Matching a wanted density within crystals that contain iron

Which of 11 crystals that contain iron has a density of 4.939 g/cm³, within 0.200 g/cm³? We calculate the density one candidate at a time with PET-OMat-S in UPET 0.3.1. The following table collects the mean atomic mass, which is known in advance for all candidates.

| candidate | mean atomic mass (u) |
|---|---|
| Ta7Fe6 (R-3m) | 123.21 |
| MnFe2Ni4Pd (Pmmm) | 63.48 |
| FeCoNi2B4 (Pmm2) | 34.43 |
| FeNi3 (Pmmn) | 57.98 |
| Fe3Bi3S8 (R-3m) | 75.07 |
| Fe2CoPd2 (I4mm) | 76.69 |
| Fe3O4 (Fd-3m) | 33.08 |
| MgZnFeNi (Pmm2) | 51.06 |
| FeN (rock salt) | 34.93 |
| FeNiSi4 (P4/mmm) | 37.81 |
| Sc2MnFeO6 (R3) | 29.67 |

Among crystals that contain iron, a higher mean atomic mass has mostly gone with a higher density in earlier results, which helped direct the search. The search starts with FeCoNi2B4, for which the density is 7.206 g/cm³. To bring the result down, we choose a crystal with a lower mean atomic mass, Sc2MnFeO6 at 29.67 u, which gives 4.379 g/cm³. The result is below the target, so Fe3O4, with a higher mean atomic mass of 33.08 u, is calculated next and gives 4.807 g/cm³. This crystal therefore meets the target of 4.939 g/cm³, which completes the search after three runs.